**Finding the pressure that gives TiSnPb2O6 (P4/mmm) a target density**

At which pressure does the density of TiSnPb2O6 (P4/mmm) come to 9.2 g/cm³, within 0.1 g/cm³? Calculations with PBE in VASP 6.6.1 answer the question. The data set contains runs at 0, 5, 10 and 15 GPa only.

We start at 0 GPa and obtain 8.5 g/cm³. Because the value is too low and pressure raises the density, the search chooses 10 GPa next. That run returns 8.9 g/cm³.

A straight line through the two latest runs hits the target at roughly 17.5 GPa. At 15 GPa, the nearest available setting, the result is 9.2 g/cm³. The target, 9.2 g/cm³, is reached within the tolerance, and the search stops.